The question: at which biaxial strain in the (001) plane does the volume per atom of Al5Ni (C2/m) reach 15.33 Å³, within 0.04 Å³? We answer it with PET-OMat-S calculations in UPET 0.3.1. Runs are possible only at 0, +1.5, +3 and +4.5 %.

The search begins at 0 %, where the value is 14.85 Å³. The value so far is too low. Since stretching a crystal usually gives it more volume, the next setting is +1.5 %. It gives 15.03 Å³. From the last two runs, a linear estimate gives about +4.0 %. The closest setting we can use is +4.5 %. This gives 15.41 Å³. The target lies between the results at +1.5 % and +4.5 %. So the next run is at +3 %, between the two. It gives 15.21 Å³. We stop here with no setting found. The results for +3 % and +4.5 % lie on either side of 15.33 Å³, and no setting lies between them. Both miss the tolerance. The closest result is 15.41 Å³, from +4.5 %. The target would be reached at about +3.9 % on a straight line.